The exercise asked which of 16 crystals that contain vanadium had a formation energy of −2.9285 eV/atom, within 0.1000 eV/atom. The formation energy was calculated with r2SCAN in VASP 6.6.1, one candidate at a time. Earlier calculations had given the mean nearest-neighbour distance for every candidate. These values are collected in the following table.

| candidate | structure | mean nearest-neighbour distance (Å) |
|---|---|---|
| Ta2VC3 | C2/m | 2.1685 |
| Li6VBr4Cl4 | I4/mmm | 2.5656 |
| TiVMoSi6 | P2 | 2.4991 |
| Y2VPO8 | I-4m2 | 1.7406 |
| LiLaV2O7 | I-4m2 | 1.9059 |
| Ti3VW2N6 | Amm2 | 2.1080 |
| TaVCN | P-6m2 | 2.0444 |
| VMo3N4 | P-3m1 | 2.1345 |
| NbVCN | R3m | 2.1193 |
| TaV2N3 | I4/mmm | 2.0247 |
| NbVMo2Se8 | P2/m | 2.5084 |
| VNi4Mo | Pmmm | 2.4961 |
| VWSi | P-62m | 2.5009 |
| Ta3V2N5 | Amm2 | 2.1558 |
| VWN2 | Imm2 | 2.1179 |
| V2Co3PtSi2 | Pm | 2.3399 |

Among crystals that contain vanadium, earlier results showed that the formation energy was mostly higher where the mean nearest-neighbour distance was larger. The search followed this trend. For the first candidate, NbVCN, the calculation gave −0.8371 eV/atom. Being too high, the result led to the choice of Y2VPO8, a crystal with a smaller mean nearest-neighbour distance of 1.7406 Å, which yielded −3.3293 eV/atom. The value lay below the target, so the search moved to a larger mean nearest-neighbour distance. For LiLaV2O7, with 1.9059 Å, the calculation gave −2.8718 eV/atom. This crystal fell within the tolerance, so the search was complete after three runs.